Which strain along [010] under uniaxial stress gives SnS (Cmcm) the right band gap

At which strain along [010] under uniaxial stress does SnS (Cmcm) reach a band gap of 0.576 eV, within 0.005 eV? We answer that by running HSEsol calculations in VASP. For the structures, we started from ones relaxed with r2SCAN+rVV10. Keep in mind that the choices are -1.6, -0.8, 0, +0.8 and +1.6 %. We can't do a run at any other setting.

Our first run is at +1.6 %, and it comes out at 0.482 eV. Here the first run already used the outermost setting and landed too low. With only one side left to try, we take 0 %, and the result is 0.513 eV.

The last step went the right way but not far enough, so we go further, to -1.6 %. That gives 0.577 eV. That's within the tolerance of the target, so we can stop here.